The band gap of MnPS3 (C2/m) depends on the biaxial strain in the (001) plane. Which biaxial strain in the (001) plane gives 0.961 eV, within 0.005 eV? rev-vdW-DF2 calculations in VASP 6.6.1 are used to find out. Runs are available only at 0, +0.8, +1.6 and +2.4 %.

Run 1 at 0 % gives 0.930 eV. The first run sat at an extreme setting and came out too low. That leaves settings on one side only. +1.6 % is next. It gives 0.996 eV.

By a straight line through the last two results, the target lies near +0.75 %. So the next run is at +0.8 %. It gives 0.963 eV. This is within the tolerance. The search ends.

For reference, the table repeats all runs in the order they were carried out.

```
strain (%)	band gap (eV)
0	0.930
1.6	0.996
0.8	0.963
```